For Si3GeO8 (C2), the density is to be brought to 2.64 g/cm³, within 0.01 g/cm³, by choosing the biaxial strain in the (001) plane. Calculations with rigid-ion Morse in LAMMPS at different settings settle the question. Here the available settings are -1, 0, +1 and +2 %, and results exist for no others.

We begin at 0 % and obtain 2.72 g/cm³.

We know that stretching a crystal usually lowers its density. With the value so far too high, this tells us to continue with +1 %, and that run yields 2.65 g/cm³. The result agrees with 2.64 g/cm³ to within the tolerance, and no further runs are needed.